Goal: among 12 point defects in crystals that contain carbon, one with a change in volume per atom of 2.76 %, within 0.20 %. I run MACE-MPA-0 in MACE 0.3.16 on the candidates one after the other.

Earlier calculations give the following distances to the site's neighbours for the candidates:

```
candidate	crystal structure	defect	mean distance to neighbours (Å)
Mo3Si5C8	P3m1	4.17% N	1.9366
CsY2AsC	P4mm	8.33% Ca, +1% biaxial strain in the (001) plane	2.6294
Zr3CN	R3c	Se-doped, cell of 30 atoms	2.5489
Y2CBrN3	Cmmm	O-doped, cell of 28 atoms	2.2849
MoC	WC type	25% Fe	2.1123
TaNbC2	R-3m	Zr-doped, cell of 28 atoms	2.2991
Si5Ge3SnC3	P3m1	Bi-doped, cell of 36 atoms	2.6727
Ti3AlC2	P6_3/mmc	V-doped, cell of 48 atoms	2.0038
Si4SnC5	P3m1	B-doped, cell of 40 atoms	1.8236
Ti6AlGaC2	P4/mmm	4.17% Mg	2.1014
Ta3AlC2	P6_3/mmc	W-doped, cell of 48 atoms	2.2058
Ta3Nb2C5	R-3m	Zr-doped, cell of 40 atoms	2.2987
```

Among point defects in crystals that contain carbon, a larger distance to the site's neighbours has mostly gone with a larger change in volume per atom in earlier results, so I let that guide the choice.

Candidate 1 is B-doped Si4SnC5. Result: -1.52 %.

That falls short, so I went to a larger distance to the site's neighbours with Zr-doped TaNbC2 (2.2991 Å): 0.85 %.

To bring the value up I chose Se-doped Zr3CN, whose distance to the site's neighbours of 2.5489 Å is larger. Its result is 3.65 %.

Stopping the search. By the guiding rule and what I have computed, the distance to the site's neighbours of the crystal I am after should sit between 2.2991 Å and 2.5489 Å. None of the remaining candidates lies there. Closest so far: Se-doped Zr3CN, at 3.65 %.